Among 12 gallium vacancies, we search for one with a defect formation energy of 1.7 eV within 0.3 eV, calculating each candidate separately with MACE-MPA-0+D3(BJ) in MACE 0.3.16. The table below lists the maximum shift of a host atom of every candidate, taken from earlier calculations.

```
candidate    crystal structure                                                                                defect  max. shift of a host atom (Å)
Al2Ga3AsP4                Imm2                                   Ga vacancy (next to 1 As and 3 P), cell of 29 atoms                          0.371
Mg2AlGa3O8                  Cm                                            Ga vacancy (4-fold site), cell of 27 atoms                          0.253
Ga5Sb2As2P                 R3m                                            Ga vacancy (site 2 of 5), cell of 29 atoms                          2.136
Ga3InSe3S                 P3m1                                  Ga vacancy (next to 1 Ga and 3 Se), cell of 31 atoms                          1.269
Ga8Te2Se3S3                 P1                                            Ga vacancy (site 5 of 8), cell of 31 atoms                          1.167
GaAlP2                     R3m                                                          Ga vacancy, cell of 27 atoms                          0.166
AlGa2SbP2                 Imm2  Ga vacancy (next to 4 P), −2.25% biaxial strain in the (001) plane, cell of 29 atoms                          0.164
InGaZnO4                   R3m                                                          Ga vacancy, cell of 27 atoms                          0.482
Ga2O3                     C2/m                                            Ga vacancy (4-fold site), cell of 29 atoms                          0.172
Ga2In3As5                  R3m                                            Ga vacancy (site 1 of 2), cell of 39 atoms                          0.522
NbGaSe2S2                   Pm                                                          Ga vacancy, cell of 23 atoms                          0.611
Ga4TeSe3                  P3m1                                            Ga vacancy (site 3 of 4), cell of 31 atoms                          0.782
```

The choice was guided by earlier results for gallium vacancies, among which those with a larger maximum shift of a host atom mostly have a lower defect formation energy. The first calculation, for the Ga vacancy in Ga2In3As5, gives 2.1 eV. Since the value is too high, the next candidate is the Ga vacancy in NbGaSe2S2, with a larger maximum shift of a host atom of 0.611 Å. Its result is 2.3 eV. Against the rule of thumb, the Ga vacancy in NbGaSe2S2 gives a result further from the target. The maximum shift of a host atom alone therefore does not decide the outcome, and the search goes on. Since the value is too high, the next candidate is the Ga vacancy in Ga4TeSe3, with a larger maximum shift of a host atom of 0.782 Å. Its result is 2.2 eV. The value lies above the target. The next candidate, the Ga vacancy in Ga8Te2Se3S3, has a larger maximum shift of a host atom of 1.167 Å and gives 2.2 eV. Because this is too high, we move to a larger maximum shift of a host atom and calculate the Ga vacancy in Ga3InSe3S, whose maximum shift of a host atom is 1.269 Å. This gives 2.5 eV. Contrary to the rule of thumb, the result for the Ga vacancy in Ga3InSe3S is further from the target. This means the maximum shift of a host atom is not all that counts, and another candidate is needed. Since the value is too high, the next candidate is the Ga vacancy in Ga5Sb2As2P, with a larger maximum shift of a host atom of 2.136 Å. Its result is 1.8 eV. This crystal meets the target within the tolerance, which ended the search after six runs.